**Screening crystals that contain beryllium by effective hole mass**

Among 11 crystals that contain beryllium, one with an effective hole mass of 1.40 mₑ, within 0.08 mₑ, was sought. Candidates were calculated one after another with PBE in Quantum ESPRESSO 7.5.

The minimum direct gap of each candidate was known from earlier calculations and is listed below.

```
candidate	structure	minimum direct gap (eV)
BeCd2HgTe4	Pm	0.56
Be4CdSe5	I-4m2	2.26
KBe2BH2O3	R32	5.06
LaBeSbO	P4/nmm	0.54
BeCdSi2P4	I-4	1.45
Be3Cd3Se5S	P3m1	0.92
RbBe2BO3F2	R32	5.96
ZnBeTeSe	P3m1	1.30
ZnBeCdS3	P3m1	1.74
ZnBe3O4	Amm2	3.59
LiBeBi	P4/nmm	0.47
```

Earlier results for crystals that contain beryllium showed that those with a larger minimum direct gap mostly had a larger effective hole mass. This trend guided the choice of candidates.

The first calculation, for LaBeSbO, returned 0.28 mₑ. Below target, so the search moved to a larger minimum direct gap: ZnBe3O4 (3.59 eV) gave 1.35 mₑ. This crystal met the target, so the search stopped here.